To find the pressure at which Ni3Cu3Sn2 (R-3m) has a mean nearest-neighbour distance of 2.5900 Å (within 0.0020 Å), I did a series of PBE runs with VASP 6.6.1. The calculations can only be run at 0, 2.5, 5, 7.5 and 10 GPa.

The first run, at 7.5 GPa, gave 2.5524 Å.
So far the value had come out too low. As pressure usually brings the atoms closer together, the sensible next step was 5 GPa, and that run gave 2.5640 Å.
Drawing a straight line through the last two results gives about -0.6 GPa for the target. The closest setting I could use was 0 GPa, and there the result was 2.5902 Å.
That falls within the tolerance, so no further runs were needed.